### Tuning the lattice parameter c of Ba2Au3Sb3O8 (R32) by varying the pressure

We look for the pressure that brings the lattice parameter c of Ba2Au3Sb3O8 (R32) to 10.983 Å, with a tolerance of 0.010 Å, using PBE calculations in Quantum ESPRESSO. The runs are restricted to 0, 2.5, 5 and 7.5 GPa, and no other settings can be used.

At 5 GPa, the first calculation gives 11.019 Å.
At this stage the value is too high. We know that pressure usually shortens the lattice parameters, so we move to 7.5 GPa and obtain 10.944 Å.
Between 5 GPa and 7.5 GPa the result passes through 10.983 Å, but neither setting gives a value within the tolerance. The nearer one is 5 GPa, with 11.019 Å. On a straight line between the two results, the target would sit at approximately 6.2 GPa.